This entry determines, by SCAN+rVV10 calculations in VASP 6.6.1, the biaxial strain in the (110) plane at which CaF2 (fluorite) attains an in-plane stress of 2.6 GPa within 0.5 GPa. Calculations can be done at -3, -1.5, +1.5 and +3 % and at no other settings.

The run at −1.5 % comes first and gives −2.5 GPa.

Because more stretching needs more tensile stress, a value that is too low tells me which side to search. I choose +1.5 % and obtain 2.4 GPa. This is within the tolerance, so I stop here.